Share of Ti replaced by Hf as a handle on the formation energy of Ti3VO8 (Cm)

The question is at which share of Ti replaced by Hf the formation energy of Ti3VO8 (Cm) reaches -3.095 eV/atom, within 0.020 eV/atom. I answered it with PBE calculations in VASP. The calculations can only be done at 0, 33.3, 66.7 and 100 %. Any answer has to come from that set.

First run: 0 %, giving -2.894 eV/atom. Since the first run used an extreme setting and its value was too high, the search can only move one way from there. The next run, with 33.3 %, gave -2.993 eV/atom. A straight line through the last two runs hits the target at about 68 %. The nearest setting available is 66.7 %, which gives -3.093 eV/atom. That sits within the tolerance of the target, so no further runs are needed. Total: three runs.